A search was made for the pressure at which the density of AlGa3O6 (Cm) equals 5.085 g/cm³ to within 0.020 g/cm³, using GFN1-xTB as implemented in tblite 0.8.0. Only the settings 0, 2.5, 5, 7.5 and 10 GPa can be examined, as the runs are restricted to these values.

A first run at 7.5 GPa produces 5.273 g/cm³. Because pressure raises the density, a result that is too high points to the side of the range where 2.5 GPa lies, and the run at that setting gave 5.089 g/cm³. That result falls within the tolerance, which brought the search to an end.